Our goal here is a volume per atom of 23.7 Å³ for ZrHfSeS3 (P3m1), within 0.1 Å³. We vary the biaxial strain in the (0001) plane and calculate each setting with MACE-MPA-0+D3(BJ) in MACE 0.3.16. We can only run calculations at 0, +1.2, +2.4 and +3.6 %, so those are the settings we have to work with.

Our first try is at 0 %, and it comes out at 22.4 Å³. Right now we are too low. Here the physics helps: stretching a crystal usually gives it more volume. That points us to +2.4 %, which gives 23.3 Å³. A straight line through our last two results says about +3.5 %. We pick +3.6 %, the setting nearest to it, and get 23.7 Å³. The run at +3.6 % gives 23.7 Å³, and that meets the target.